### Tuning the electron mean free path at 300 K of IrO2 (rutile) through the biaxial strain in the (100) plane

The target is an electron mean free path at 300 K of 15.15 nm for IrO2 (rutile). A deviation of up to 0.06 nm is acceptable. We change the biaxial strain in the (100) plane and calculate with PBEsol in the unnamed code. Only the following settings can be chosen for a run: -2.25, -1.5, -0.75 and 0 %.

We begin at 0 %. The first run gives 16.30 nm. The first run sat at one end of the range of settings, and its result came out too high. That leaves settings on one side only. The next run, at -0.75 %, gives 16.12 nm. The direction was correct, but the step was too small. So we try -1.5 %. The result is 15.75 nm. Let us use a straight line through the last two results. It suggests about -2.72 %. The closest setting we can run is -2.25 %. The result there is 15.13 nm. This result is within the tolerance. No more runs are needed.

The next table repeats each run from the steps above. The rows follow the order of the runs.

| strain (%) | electron mean free path at 300 K (nm) |
|---|---|
| 0 | 16.30 |
| -0.75 | 16.12 |
| -1.5 | 15.75 |
| -2.25 | 15.13 |